### Sn (diamond) and thickness of a hydrogen-capped film with (110) faces: a step-by-step search for a wanted ionisation energy

Suppose we want the ionisation energy of Sn (diamond) to be 4.49 eV, within 0.02 eV. At which thickness of a hydrogen-capped film with (110) faces does this happen? We find out through calculations with PBEsol, run in VASP 6.6.1. Only 4.6, 6.9, 9.2 and 11.5 Å are available as settings for the runs, and any answer must be chosen from among them.

To get started, we calculate at 11.5 Å and obtain 4.44 eV.

Since the first run sat at the edge of the available settings and its value was too low, all remaining candidates lie on one side. Of these, 9.2 Å comes next, and it gives 4.50 eV. We have found the setting we were looking for: 9.2 Å gives 4.50 eV, which meets the target of 4.49 eV after two runs.